The strain along [0001] under uniaxial stress at which the volume per atom of Ta2C (CdI2 type) reaches 13.98 Å³, within 0.01 Å³, is sought by calculations with PBE in VASP 6.6.1. Calculations can be carried out at 0, +1, +2 and +3 % and at no other settings.

At +1 %, a value of 14.06 Å³ is obtained in the first run.

The value obtained so far is too high. Since stretching a crystal usually gives it more volume, 0 % was run next, and 13.98 Å³ was obtained.

The result is close enough to 13.98 Å³, so the search is ended. In total, two runs were made.